Finding the thickness of a film with (10-10) faces that gives Al3Pt2 (P-3m1) a chosen mean nearest-neighbour distance

We want to find the thickness of a film with (10-10) faces at which Al3Pt2 (P-3m1) has a mean nearest-neighbour distance of 2.479 Å, give or take 0.002 Å. To do so, we run calculations with PET-MAD-S 1.6 in UPET 0.3.1. Only the following settings can be computed: 3.6, 7.3, 10.9 and 14.6 Å.

Starting at 7.3 Å, the calculation returns 2.467 Å. Since the result lies below the target and one run says nothing about the trend, a second run follows at 14.6 Å. The result is 2.486 Å. With the target caught between 7.3 Å and 14.6 Å, a run at 10.9 Å comes next. The result is 2.480 Å. The value now falls within the accepted range around the target, so the search is complete after three runs.